The search seeks, among 8 crystals of space group Pnma that contain oxygen, one with a density of 3.17 g/cm³ to within 0.10 g/cm³, calculating each candidate in turn with SevenNet-0 in SevenNet.

The mean atomic mass of each candidate is already known:

| candidate | mean atomic mass (u) |
|---|---|
| LaScO3 | 46 |
| MgGeO3 | 29 |
| MgCO3 | 17 |
| MgSiO3 | 20 |
| In2O3 | 56 |
| GaHO2 | 26 |
| NaFeAsO4 | 31 |
| LiHgPO4 | 43 |

Candidates are selected according to a trend among crystals of space group Pnma that contain oxygen: earlier results show that a higher mean atomic mass mostly goes with a higher density.

For GaHO2, the first candidate, the density comes out as 5.01 g/cm³. Too high, so the search turns to a lower mean atomic mass, choosing MgCO3 (17 u), which gives 2.80 g/cm³. From the last two results, a linear estimate gives a mean atomic mass of about 19 u. The closest candidate left is MgSiO3 (20 u), which gives 3.98 g/cm³. No untried candidate has a mean atomic mass between 17 u and 20 u, the interval in which the sought crystal is expected to lie according to the results so far and the rule guiding the search. The search therefore closed with MgCO3 as the closest case, at 2.80 g/cm³.